Search for IrO2 (rutile): at what strain along [110] under uniaxial stress is the maximum zone-centre phonon frequency without LO shift equal to 721.39 cm⁻¹, within 3.00 cm⁻¹? Each run is a PET-OMat-S calculation in UPET. Runs are available only at -3, -2, -1 and 0 %.

First run: −3 %, giving 789.04 cm⁻¹. First run: extreme setting, value too high. Remaining settings lie on one side. Run at −1 % gives 738.47 cm⁻¹. A linear estimate from the last two runs puts the target at about −0.3 %. The next run is at 0 %, the nearest setting. Result: 721.52 cm⁻¹. This meets the target of 721.39 cm⁻¹. No further runs.